For CuW (P4/mmm) I wanted the biaxial strain in the (001) plane at which the density of states near the Fermi level reaches 0.62 states/eV per atom, within 0.01 states/eV per atom. I searched for it with PBE calculations in Elk 10.4.9. Before these calculations, the crystal structures were relaxed with PBEsol. Runs can be done at -3, -2, -1 and 0 % and at no other setting.

The first run, at 0 %, gave 0.78 states/eV per atom.
Starting from the extreme setting gave a result above the target, so there was only one direction left to go. I moved to -1 %, and the result was 0.73 states/eV per atom.
A linear estimate from the last two runs points to about -3.2 %. I used -3 %, the closest available setting, and it gave 0.62 states/eV per atom.
Since this lies within the tolerance, no further runs were needed. The search took three runs in total.